This example asks at which biaxial strain in the (100) plane the volume per atom of Zn2CdS3 (Imm2) equals 22.25 Å³, to within 0.02 Å³. We answer it by calculations in VASP 6.6.1 with PBE. Calculations are available only at the following settings: -0.5, 0, +0.5 and +1 %.

At 0 %, the first calculation gives 21.98 Å³. The value so far is too low. Since stretching a crystal usually gives it more volume, the next setting should lie on the side this indicates, so we try +1 %. It gives 22.25 Å³. That is close enough to 22.25 Å³, and the search stops after two runs.